Here it is shown how one of 16 crystals that contain titanium can be found with a formation energy within 0.090 eV/atom of -2.312 eV/atom. Each calculation is made with PBEsol in CP2K and covers a single candidate.

The table below gives the mean nearest-neighbour distance for each candidate, as obtained in earlier calculations.

```
candidate	mean nearest-neighbour distance (Å)
Ti2SiPbO6 (P4mm)	1.9267
Ti2AlGa (Pmmm)	2.7659
Ti3WSi2Ge2 (Pm)	2.6232
Ti2SnPb3O9 (Pmm2)	2.0485
SrMgTi2O6 (Fm-3m)	2.0918
Ti2GeO6 (C222)	1.7786
TiSnPb2O6 (P4/mmm)	2.1478
ZrTi3Nb2N6 (P3m1)	2.1484
TiCd (CsCl type)	2.8716
PbTiO3 (P4mm)	2.0095
HfTi2VSi8 (C222)	2.5122
Ti2Co3Ir3 (R-3m)	2.6056
TiNi2RuSi8 (P2/m)	2.3463
LaTiAgO4 (I4mm)	2.0546
Zr2Ti2CN3 (R-3m)	2.2029
TiNbAl2 (P4/mmm)	2.8170
```

From earlier results it is known that, for crystals that contain titanium, the formation energy is mostly higher when the mean nearest-neighbour distance is larger. This rule, which is limited to crystals that contain titanium, is followed here.

The search is started with TiNi2RuSi8. Its formation energy comes out as -0.328 eV/atom.

The value is too high. The next candidate is therefore Ti2SiPbO6, whose mean nearest-neighbour distance of 1.9267 Å is smaller, and -2.349 eV/atom is found for it.

The target, -2.312 eV/atom, is met within the tolerance, so the search ends with this crystal after two runs.